### GaN (zinc blende): biaxial strain in the (001) plane needed for a given minimum direct gap

At which biaxial strain in the (001) plane does the minimum direct gap of GaN (zinc blende) reach 2.901 eV, within 0.020 eV? HSE06@PBE calculations in GPAW 26.7.0 answer this. Before these calculations, all structures had been relaxed with PBEsol. Calculations are available only at 0, +0.8, +1.6 and +2.4 %.

A first calculation at 0 % yields 3.025 eV.

Because the first run, at the end of the range, gave too high a value, all remaining candidates lie on one side. The next is +0.8 %, with a result of 2.913 eV. The result meets the target of 2.901 eV within the tolerance. The search is complete.